Which of 8 sheets that contain tellurium has an electron affinity of 4.47 eV, within 0.03 eV? Candidates are calculated one by one, using WC in Quantum ESPRESSO.

Earlier calculations give the following values of mean nearest-neighbour distance for the candidates.

| candidate | mean nearest-neighbour distance (Å) |
|---|---|
| GeTe | 2.70 |
| Bi2Te3 | 3.08 |
| BiAsTe2Se | 2.90 |
| MoTe2 | 2.71 |
| GaTe | 2.55 |
| Mo3Te4Se2 | 2.61 |
| Mo3Te2Se4 | 2.56 |
| PtTe2 | 2.69 |

Earlier results for sheets that contain tellurium show that those with a larger mean nearest-neighbour distance mostly have a larger electron affinity. This guides the choice of candidates.

The first candidate is Mo3Te2Se4, with an electron affinity of 3.75 eV. Next comes BiAsTe2Se, chosen for its larger mean nearest-neighbour distance of 2.90 Å because the last result was too low, and it yields 4.45 eV. The result lies within tolerance of the target of 4.47 eV, so the search closes with this crystal.